### Determination of the pressure required for a given density of Te (Pm-3m)

We determine the pressure for which the density of Te (Pm-3m) comes to 6.972 g/cm³, within 0.020 g/cm³, by a sequence of calculations with PBEsol in VASP. At settings other than 0, 1, 2 and 4 GPa, no runs could be done.

At 0 GPa, the first calculation yields 6.760 g/cm³. It is known that pressure raises the density. With the current value too low, the search therefore moves to 1 GPa, where the result is 6.870 g/cm³.

By a linear estimate based on the last two runs, the target lies at about 1.9 GPa. The next run is therefore at 2 GPa, with the result 6.975 g/cm³. The value 6.975 g/cm³, obtained at 2 GPa, meets the target after three runs.